### Searching point defects in crystals that contain gallium for a given change in volume per atom

This part of the data set asks which of 16 point defects in crystals that contain gallium has a change in volume per atom of 2.4 %, within 0.2 %. The change in volume per atom is calculated for one candidate at a time with PBE+D3(BJ) in VASP. For each candidate, the distance to the site's neighbours is already known from previous calculations. These values are listed below.

| candidate | crystal structure | defect | mean distance to neighbours (Å) |
|---|---|---|---|
| GaIn7Se8 | Pm | 6.25% P | 2.512 |
| Ga2Hg2TeSe3 | P3m1 | 12.5% Cd | 2.566 |
| GaInTeSe | P3m1 | 12.5% P | 2.518 |
| GaInSe2 | P3m1 | 25% P | 2.336 |
| Ga2Tl2TeSe3 | P3m1 | 25% Mg | 2.765 |
| Ga2In6Se5S3 | P3m1 | 5.56% Pb | 2.745 |
| GaInS2 | P-6m2 | 6.25% Br | 2.855 |
| Ga3InTe4 | P3m1 | 6.25% P | 2.379 |
| Ga3InSe2S2 | P3m1 | Pb-doped, cell of 32 atoms | 2.751 |
| GaIn3Se4 | P3m1 | Al-doped, cell of 32 atoms | 2.530 |
| Ga2In2Se3S | P3m1 | Cd-doped, cell of 32 atoms | 2.606 |
| Ga2InSe3 | P3m1 | I-doped, cell of 36 atoms | 2.833 |
| Ga4Se3S | P3m1 | 16.7% I | 2.891 |
| GaB3P2N2 | Cm | Si-doped, cell of 32 atoms | 1.932 |
| Ga3InTe2Se2 | P3m1 | 12.5% As | 2.480 |
| GaIn3Se3S | P3m1 | Pb-doped, +3% biaxial strain in the (0001) plane, cell of 32 atoms | 2.859 |

Among point defects in crystals that contain gallium, earlier results suggest that a larger distance to the site's neighbours mostly goes with a larger change in volume per atom. The search uses this to choose the next candidate.

1. The search begins with Al-doped GaIn3Se4, which gives 0.0 %.
2. Too low, so the next choice is GaInS2 with 6.25% Br, whose distance to the site's neighbours is larger (2.855 Å). The result is 2.3 %.

It matches the target of 2.4 %, so the search ends here.